For Au3Ge (Fm-3m), we look for the pressure at which the mean nearest-neighbour distance comes to 2.7760 Å, allowing a deviation of 0.0040 Å. Each run uses r2SCAN in GPAW. Calculations are available only at the following settings: 0, 5, 10 and 15 GPa.

To start, we try 0 GPa, which gives 2.8617 Å. The value so far is too high. Because pressure usually brings the atoms closer together, the next setting should lie on the side this indicates, so we try 10 GPa. It gives 2.7998 Å.

Fitting a straight line to the last two results puts the target at roughly 13.8 GPa. Running at 15 GPa, the nearest setting, gives 2.7757 Å. Here the result meets the target within the tolerance, and the search is complete after three runs.

For reference, all runs from this exercise are collected here in the order they were carried out.

\begin{tabular}{lr}
\hline
pressure (GPa) & mean nearest-neighbour distance (Å) \\
\hline
0 & 2.8617 \\
10 & 2.7998 \\
15 & 2.7757 \\
\hline
\end{tabular}